Among crystals that contain lead, one with the right band gap

The search covers 17 crystals that contain lead, looking for one with a band gap of 2.41 eV, within 0.09 eV. Each candidate is calculated separately with PBE in Quantum ESPRESSO 7.5. The atomic positions and cell shapes were taken from PBEsol relaxations done beforehand.

What is known in advance is the mean atomic mass of each candidate, given in the following table.

```
candidate,structure,mean atomic mass (u)
PbZrO3,P4mm,69.3
ZnSnPbCl6,P312,67.1
Pb3Se2S,P-3m1,135.3
TaPbTe3,P6_3/mmc,154.2
CdPb3S4,R-3m,107.8
ScNbPb2O6,Pmm2,64.8
CdPbSbP,R3m,118.1
NbAlPb2O6,P4/mmm,63.0
BaSr2PbHF7,Pm,54.5
TiRePb2O6,Fm-3m,74.4
CaCdPb,P-62m,119.9
CdSnPbCl6,P312,72.3
Zr3Au4Pb2,P-62m,164.0
ZrHfPb2O6,Pmm2,78.0
Hg3Pb2Te4Se,Imm2,160.6
Y2ZrPbO6,R32,57.2
Pb4Se3S,I4/mmm,137.2
```

Among crystals that contain lead, a higher mean atomic mass has mostly gone with a smaller band gap in earlier results, and the search uses this to pick candidates.

1. We begin with Pb3Se2S. Its band gap comes out as 0.26 eV.
2. Since the result is too low, the search turns to ScNbPb2O6, whose mean atomic mass is lower at 64.8 u. Its result is 2.37 eV.

That is close enough to the target to end the search, after two runs, with this crystal.